**Exercise: adjusting the biaxial strain in the (010) plane to set the minimum direct gap of ZrTiO4 (Pmn2_1)**

We look for the biaxial strain in the (010) plane that brings the minimum direct gap of ZrTiO4 (Pmn2_1) to 3.409 eV, with a tolerance of 0.008 eV, using PBEsol calculations in GPAW 26.7.0. Calculations can only be run at the following settings: -1.6, -0.8, 0, +0.8 and +1.6 %.

A first run at 0 % yields 3.387 eV. This lies below the target, and one point alone does not tell us which way to move. At +1.6 % we obtain 3.307 eV. From a straight line through the two most recent points, the target lies near −0.44 %. At −0.8 %, the nearest available setting, the result is 3.428 eV. Between −0.8 % and 0 % the result passes through 3.409 eV, but neither setting gives a value within the tolerance. The nearer one is −0.8 %, with 3.428 eV. On a straight line between the two results, the target would sit at approximately −0.43 %.